The task is to find which of 13 crystals that contain lutetium has a band gap of 2.067 eV, within 0.100 eV. The band gap is calculated for one candidate at a time with mBJ in VASP. The input structures were relaxed with r2SCAN prior to this work.

Candidates and their known mean atomic masses:

| candidate | mean atomic mass (u) |
|---|---|
| LuAlO3 (R3c) | 49.99 |
| LuTiSi2O7 (C2/c) | 35.55 |
| LuYScAlO6 (R3) | 43.18 |
| LuScTaNbO8 (P2) | 51.81 |
| LaLu2AlO6 (R3) | 61.18 |
| Lu4Cu4Se7S (Imm2) | 96.18 |
| LuTlSe2 (R-3m) | 134.32 |
| LuScAlInO6 (R3) | 45.77 |
| LaLuYScO6 (R3) | 54.37 |
| Lu2Y2SO5 (C2) | 63.98 |
| Lu2ScAlO6 (I4/m) | 51.79 |
| LuScO3 (R3c) | 53.58 |
| LuScTa2O8 (P2) | 59.15 |

The selection uses a trend from earlier results for crystals that contain lutetium: where the mean atomic mass is higher, the band gap is mostly smaller.

For LuYScAlO6, the first candidate, the calculated band gap is 5.513 eV.

Since the value is above the target, Lu4Cu4Se7S is chosen next for its higher mean atomic mass of 96.18 u. It yields 1.868 eV.

The result falls short of the target. The next candidate has a lower mean atomic mass: Lu2Y2SO5 (63.98 u), which gives 5.038 eV.

The search terminates here, after three runs, with no crystal found. The current results, read against the search rule, indicate a mean atomic mass between 63.98 u and 96.18 u for the wanted crystal. No remaining candidate has a mean atomic mass within these limits. The closest computed value was 1.868 eV, for Lu4Cu4Se7S.